Calculations with LDA in VASP 6.6.1, done one candidate at a time, are used to find which of 12 crystals of space group Imm2 has a formation energy of -1.4901 eV/atom within 0.0600 eV/atom. Each candidate's volume per atom, taken from earlier calculations, is shown in the following table.

\begin{tabular}{lr}
\hline
candidate & volume per atom (Å³) \\
\hline
ZnCdHgTe3 & 31.18 \\
Al4InSbAs4 & 24.61 \\
Ti3MoN2 & 11.94 \\
Zn3Hg2Te4Se & 28.47 \\
Hg3TeSeS & 28.72 \\
YScGaN3 & 11.52 \\
ZnCdHgSe3 & 25.60 \\
ZrTaNbN3 & 10.74 \\
AlIn2SbAs2 & 27.74 \\
LaAl2BiO6 & 10.54 \\
Hf4Nb3 & 19.12 \\
ZnCdHgS3 & 22.36 \\
\hline
\end{tabular}

The choice is guided by earlier results for crystals of space group Imm2: those with a larger volume per atom mostly have a higher formation energy.

Hf4Nb3 comes first. Its formation energy is 0.1620 eV/atom. Since the result exceeds the target, LaAl2BiO6 follows, its volume per atom being smaller at 10.54 Å³. The result is -3.1439 eV/atom. Since the result falls short of the target, Ti3MoN2 follows, its volume per atom being larger at 11.94 Å³. The result is -1.3791 eV/atom. The last two points, taken on a straight line, suggest a volume per atom of about 11.85 Å³. The best remaining match is YScGaN3, with 11.52 Å³, and its result is -1.4660 eV/atom. With this result, the crystal sought has been found, and the search stops after four runs.